Finding the biaxial strain in the (0001) plane that gives Mn2HgIr4Ge (R-3m) a target maximum atomic spin moment

For Mn2HgIr4Ge (R-3m), which biaxial strain in the (0001) plane brings the maximum atomic spin moment to 3.36 μB, within 0.01 μB? Each trial is a PBE calculation in the unnamed code. The available settings are -3, -1.5, 0, +1.5 and +3 %. There are no runs at any other setting.

First run, at 0 %: 3.42 μB. Too high, and one run alone gives no direction. At +1.5 % the result is 3.46 μB. The step went the wrong way, so we switch sides to -1.5 %. It gives 3.36 μB. That is within the tolerance, so the search stops here.

The table below repeats each run from the text above, in chronological order.

| strain (%) | max. spin moment of an atom (μB) |
|---|---|
| 0 | 3.42 |
| 1.5 | 3.46 |
| -1.5 | 3.36 |